The aim of this search is to find the strain along [001] under uniaxial stress at which the uniaxial stress of NaFeAs (P4/nmm) reaches 0.612 GPa, within 0.060 GPa. Each setting is checked by a calculation with PET-OMat-S in UPET 0.3.1. Runs are possible only at the following settings: -2, -1, +1 and +2 %.

A first calculation at +1 % yields 0.303 GPa.

The latest result is too low. The next setting is taken from the side indicated by the fact that more stretching needs more tensile stress, so the search proceeds to +2 %, where the value is 0.600 GPa. Since the result falls inside the tolerance, the search is complete after two runs.